Here we search 12 crystals that contain sulfur for a volume per atom of 14.96 Å³, to within 0.40 Å³. Each candidate is calculated in turn with PBE, using the unnamed plane-wave code.

Already known for all candidates is the mean atomic mass, listed below.

```
candidate    structure  mean atomic mass (u)
Eu4HgSnS6        P-3m1                  93.3
Lu3ScS4          Pm-3m                  87.3
Nb2S5             Cmmm                  49.4
Cu2ZnSnS4        I-42m                  54.9
Na2V2S3O3          R3m                  29.2
Zn3CdTe2SeS         Cm                  84.3
SrGeS3             R32                  51.3
Sn4PbTe2S3         R3m                 103.3
Cd7HgSe2S6          Cm                  83.6
ZnPbSeS            R3m                  95.9
AlGaInTe2S2         Pm                  75.8
Zn2CrAl3S8        R-3m                  37.2
```

Earlier results for crystals that contain sulfur show that those with a higher mean atomic mass mostly have a larger volume per atom, which helps guide the choice.

For the first candidate, SrGeS3, the calculated volume per atom is 24.38 Å³. Above target. Next is Na2V2S3O3, chosen for its lower mean atomic mass (29.2 u), and it gives 14.93 Å³. That matches 14.96 Å³ closely enough, so this crystal is the one.